## Finding the pressure that gives Lu (hcp) the wanted maximum zone-centre phonon frequency without LO shift

The task here is to find the pressure at which Lu (hcp) has a maximum zone-centre phonon frequency without LO shift of 127 cm⁻¹, allowing 1 cm⁻¹ either way. The calculations use PBEsol in the unnamed code. I can only run the calculation at the following settings: 0, 2, 4 and 8 GPa.

I begin at 2 GPa, which gives 134 cm⁻¹.

Since the result lies above the target and one run says nothing about the direction, I add a run at 4 GPa, which gives 139 cm⁻¹.

A linear estimate based on the last two runs gives about −0.8 GPa. Since 0 GPa is the nearest setting available, I run it and find 127 cm⁻¹.

The result is close enough to the target, so I end the search after three runs.